We look for the thickness of a hydrogen-capped film with (11-20) faces that brings the minimum direct gap of SiC (wurtzite) to 2.914 eV within 0.020 eV, using PBE+D3(BJ) in CP2K 2026.2. We take the crystal structures from an earlier relaxation with PBEsol. Runs are possible at 6.2, 7.7, 9.2 and 10.8 Å, and at no other setting.

The search begins at 7.7 Å, which gives 3.127 eV. That is too high, and one run does not show which way to go, so we try 9.2 Å. It gives 2.911 eV. This matches the target 2.914 eV within the tolerance, so no further run is needed. The search uses two runs.